# Finding a crystal with a target band gap among crystals that contain aluminium

Which of 13 crystals that contain aluminium has a band gap of 0.63 eV, within 0.08 eV? To answer this, we run HSE06 calculations in VASP, one candidate at a time. The calculations use crystal structures that we relax beforehand with LDA.

Before the search, we collect the known mean atomic mass of every candidate in a table.

```
candidate	mean atomic mass (u)
Al2SbAs (R3m)	63
Al3Ga5Sb5N3 (P3m1)	68
NbAlPb2O6 (Pmm2)	63
Al3Ga2P5 (R3m)	38
Al2AsP (P-4m2)	40
Al3InN4 (Pm-3m)	31
AlIn3N4 (Cm)	53
Al6Sb2As3P (Pmm2)	55
Al4Ge (R-3m)	36
Al4AsP3 (P-43m)	34
AlIn3B2As6 (Cm)	70
Al2CS (P3m1)	25
NaAlSeS (R3m)	40
```

Among crystals that contain aluminium, a higher mean atomic mass mostly goes with a smaller band gap, according to earlier results. This guides which candidate I pick next. The first candidate is Al4AsP3, and its band gap is 1.94 eV. With the result above the target, we turn to a higher mean atomic mass. The candidate Al6Sb2As3P has a mean atomic mass of 55 u and gives 1.52 eV. To bring the result down, we look for a crystal with a higher mean atomic mass. AlIn3B2As6, at 70 u, gives 0.58 eV. This matches 0.63 eV within the tolerance, so the search ends here after three runs.